Among 9 crystals that contain ruthenium, we look for a density of states near the Fermi level of 1.716 states/eV per atom. A deviation of up to 0.010 states/eV per atom is accepted. Candidates are calculated one by one with PBE, using SIESTA. We already know the mean nearest-neighbour distance of every candidate from earlier calculations. Here they are.

```
candidate,structure,mean nearest-neighbour distance (Å)
Ti2PdRuGe4,Pm,2.5864
LaRu2Ge2,I4/mmm,2.6486
LaRu2P2,I4/mmm,2.5322
NiPtIrRu,Pmmm,2.6812
RuWO4,Cmmm,1.9770
Sr2RuS2O2,I4/mmm,2.3731
KRu2BiO6,P4/mmm,2.1196
Ni2PdRuGe4,Pm,2.4385
IrRu3,P-6m2,2.6597
```

Among crystals that contain ruthenium, earlier results link mean nearest-neighbour distance and density of states near the Fermi level: those with a larger mean nearest-neighbour distance mostly have a higher density of states near the Fermi level. This helps us pick. First candidate: KRu2BiO6. Result: 0.583 states/eV per atom. This is too low. So the next crystal should have a larger mean nearest-neighbour distance. We take NiPtIrRu, with mean nearest-neighbour distance 2.6812 Å. It gives 1.718 states/eV per atom. That matches the target. The search stops here.